Among crystals that contain calcium, a crystal with the wanted formation energy

Which of 10 crystals that contain calcium has a formation energy of -1.49 eV/atom, within 0.09 eV/atom? The formation energy is calculated with PBEsol in VASP, one candidate at a time. Earlier calculations provide the volume per atom for every candidate, as listed in the table.

\begin{tabular}{lrr}
\hline
candidate & structure & volume per atom (Å³) \\
\hline
CaMgO2 & Pmmn & 11.52 \\
CaMo2PbO8 & I-4 & 13.78 \\
CaCoNiAs2 & I-4m2 & 15.93 \\
Sr3CaTe4 & Pm-3m & 35.03 \\
SrCaSn2O6 & Amm2 & 13.35 \\
CaGeO3 & R-3 & 11.61 \\
Ca3Au & Pnma & 31.53 \\
CaZrRu2O6 & R32 & 10.84 \\
Ba2SrCaZr4O12 & I4/mmm & 14.33 \\
CaGaAsO & P6\_3mc & 18.66 \\
\hline
\end{tabular}

The search is guided by earlier results for crystals that contain calcium, in which those with a larger volume per atom mostly also have a higher formation energy. SrCaSn2O6 is calculated first. Its formation energy is -2.26 eV/atom. With the value too low, a candidate with a larger volume per atom follows. CaGaAsO, whose volume per atom is 18.66 Å³, gives -1.65 eV/atom. This is below the target, and Ca3Au is chosen next for its larger volume per atom of 31.53 Å³. It yields -0.47 eV/atom. Taken together, the results so far and the rule that guided the search place the volume per atom of the wanted crystal between 18.66 Å³ and 31.53 Å³. None of the candidates still untried falls within that interval, so the search ends here after three runs. The closest result was that of CaGaAsO, at -1.65 eV/atom.